## Data for crystals of space group P3: locating a given bulk modulus

Calculations with MACE-MPA-0 in MACE are used to find, among 13 crystals of space group P3, one whose bulk modulus is 255.6 GPa within 9.0 GPa. Candidates are taken one at a time. The following table lists the volume per atom of the candidates, drawn from calculations carried out earlier.

```
candidate       volume per atom (Å³)
ZrHf2W3N6                      11.55
Na2SnBiAsS6                    24.65
Si9Sn2C                        20.46
Ta3NbV2N6                      10.74
Pd6SiGe2                       15.20
Sc2AlGa3PN5                    13.55
MgZn4CdO6                      13.02
LaYBr3Cl3                      29.06
SrLi2MgAsPO8                   11.60
Ba3Zn3AsPTeO14                 15.37
Zr2HfW3N6                      11.64
Hf3W2MoN6                      11.52
Ta3Nb2VN6                      11.08
```

Previous work on crystals of space group P3 shows that a larger volume per atom usually goes with a lower bulk modulus. Within crystals of space group P3, this serves as a guide when choosing which candidate to calculate.

1. The first candidate is SrLi2MgAsPO8, with a bulk modulus of 86.6 GPa.
2. This is too low, so the next candidate has a smaller volume per atom: Ta3NbV2N6, with 10.74 Å³. It gives 293.7 GPa.
3. The value is too high. A crystal with a larger volume per atom is taken next, ZrHf2W3N6 (11.55 Å³), and gives 242.9 GPa.
4. Too low, so the search moves to a smaller volume per atom. Ta3Nb2VN6, at 11.08 Å³, yields 259.5 GPa.

Being within the tolerance, this crystal satisfies the search, and no further candidates are examined.